Finding the right minimum direct gap among crystals of two elements

Among 13 crystals of two elements, is there one whose minimum direct gap comes to 1.3 eV, within 0.1 eV? The minimum direct gap of each candidate is worked out in turn, using r2SCAN in GPAW. The structures used here come from an earlier relaxation with r2SCAN+D3(BJ), a different method from the one used for the values.

The mean atomic mass of each candidate is already known, and is listed below.

```
candidate,structure,mean atomic mass (u)
SO2,Aea2,21
ZnSe,zinc blende,72
AlSe,P6_3mc,53
BaO,P4/nmm,77
MoSe2,P6_3/mmc,85
CrO3,Ama2,25
GaS,P6_3/mmc,51
SbF5,P6_3/mmc,36
HfCl4,P2/c,64
Bi2Te3,R-3m,160
RuSe2,Pa-3,86
GaTe,C2/m,99
SiH,P-3m1,15
```

Earlier results for crystals of two elements show that those with a higher mean atomic mass mostly have a smaller minimum direct gap, which helps to guide the choice.

For BaO, the first crystal calculated, the minimum direct gap is 4.0 eV. To bring the value down, the next choice has a higher mean atomic mass: Bi2Te3, at 160 u, giving 0.7 eV. To bring the value up, the next choice has a lower mean atomic mass: GaTe, at 99 u, giving 1.3 eV. This crystal is the one the search set out to find.